One of 11 films with (100) faces is wanted whose work function is 4.593 eV within 0.050 eV. The work function comes from PBEsol runs in VASP, one crystal per run. Table: mean nearest-neighbour distance of each candidate, from earlier calculations.

\begin{tabular}{lrrr}
\hline
candidate & crystal structure & film & mean nearest-neighbour distance (Å) \\
\hline
CoNi2RuSi8(100) & – & 8 Å, Ru at the surface & 2.30 \\
Ta2FeO6(100) & P4\_2/mnm & 9.6 Å & 1.92 \\
Al2Ni(100) & C2/m & 12.8 Å & 2.49 \\
TiSi(100) & Cmmm & 12.7 Å & 2.61 \\
Co2Sb(100) & P4/nmm & 7.4 Å & 2.43 \\
CaPd2Si2(100) & I4/mmm & 6.2 Å & 2.52 \\
Mg3Zn2O5(100) & C2/m & 4.3 Å & 1.89 \\
NbMo(100) & Cmmm & 12.8 Å & 2.69 \\
NiPtSiGe(100) & Pmn2\_1 & 7.1 Å & 2.33 \\
NbAl2Ru(100) & I-4m2 & 3.9 Å & 2.56 \\
Cu2AgSn(100) & Pmn2\_1 & 8.9 Å & 2.65 \\
\hline
\end{tabular}

Among films with (100) faces, a larger mean nearest-neighbour distance has mostly gone with a smaller work function in earlier results, and the search uses this. We start with CaPd2Si2(100) and obtain 3.995 eV. Too low, so next comes a crystal with a smaller mean nearest-neighbour distance: CoNi2RuSi8(100), at 2.30 Å. It gives 4.997 eV. From the last two results, a linear estimate puts the target near a mean nearest-neighbour distance of 2.39 Å. The next candidate is therefore Co2Sb(100), with 2.43 Å. It gives 4.601 eV. This crystal is the one sought, and the search ends here.